**Finding a crystal with the wanted mean nearest-neighbour distance among crystals of space group R3m**

Among 13 crystals of space group R3m, we look for a mean nearest-neighbour distance of 2.6604 Å, within 0.0400 Å. One candidate at a time, GFN1-xTB calculations in tblite give the mean nearest-neighbour distance.

The known mean atomic mass of every candidate appears in the following table.

| candidate | mean atomic mass (u) |
|---|---|
| Al2GaIn2P5 | 50.8 |
| B8AsP3N4 | 19.4 |
| SiSn3 | 96.1 |
| TiSi2N4 | 22.9 |
| Si3Ge2Sn5 | 82.3 |
| Ga2In5SbAs6 | 91.8 |
| GaIn4As2P3 | 77.2 |
| SiGe3Sn6 | 95.8 |
| GaB3P2N2 | 24.0 |
| HfSi2N4 | 41.5 |
| In5AsP3N | 75.6 |
| AlGaIn2As4 | 78.3 |
| Ga5As2P3 | 59.1 |

We choose candidates using a trend from earlier results for crystals of space group R3m: where the mean atomic mass is higher, the mean nearest-neighbour distance is mostly larger.

First comes HfSi2N4, with a result of 1.8963 Å. This is too low, so we move to a crystal with a higher mean atomic mass: SiSn3, with 96.1 u. It gives 2.6525 Å. The search therefore ends with this crystal as the one we are looking for.